### Finding a crystal with a given elastic constant C11 among crystals of four elements

Among 12 crystals of four elements, the task is to identify a crystal whose elastic constant C11 equals 189 GPa within 10 GPa. Each candidate in turn is calculated with MACE-MPA-0 in MACE.

The following table collects the formation energy of every candidate, taken from earlier calculations.

\begin{tabular}{lrr}
\hline
candidate & structure & formation energy (eV/atom) \\
\hline
GaInAgPt & F-43m & -0.0516 \\
Lu2ScAlO6 & R3 & -3.5366 \\
HfNbPb2O6 & P4mm & -2.3925 \\
MgZnHgO3 & P3m1 & -1.5010 \\
Sn2Pb3Se4S & R3m & -0.5100 \\
KMg4As2P & P4/mmm & -0.6179 \\
Ba2TiPbO6 & P4mm & -2.5257 \\
AlCd2CuSe4 & I-4 & -0.6285 \\
Ti12Zn2TlSn & P-6m2 & -0.1075 \\
BaSi3GeO9 & P-6c2 & -2.8053 \\
Cd4SiSnO8 & I-4 & -1.6389 \\
Nb2MoCN2 & P-6m2 & -0.5531 \\
\hline
\end{tabular}

The choice was guided by a trend seen in earlier results for crystals of four elements, namely that a higher formation energy mostly comes with a lower elastic constant C11. The search begins with Ba2TiPbO6, for which the calculation gives 229 GPa. The value exceeds the target, and the search therefore moves to a higher formation energy. For HfNbPb2O6, with a formation energy of −2.3925 eV/atom, the result is 183 GPa. With this result the search is complete: this crystal is the one that was looked for, and it took two runs to find it.